Using PBEsol in VASP 6.6.1, we searched for the biaxial strain in the (001) plane giving a density of 8.346 g/cm³ for CrFe2 (Fmmm), to within 0.008 g/cm³. Runs were possible only at -0.5, 0, +0.5 and +1 %.

The first run, at +1 %, gave 8.248 g/cm³. The result so far was too low. It is known that stretching a crystal usually lowers its density, so +0.5 % was chosen next and gave 8.297 g/cm³. Following a straight line through the previous two runs to about 0.00 %, we ran at the nearest setting, 0 %, and obtained 8.347 g/cm³. That result lay close enough to the target of 8.346 g/cm³, so no further runs were made.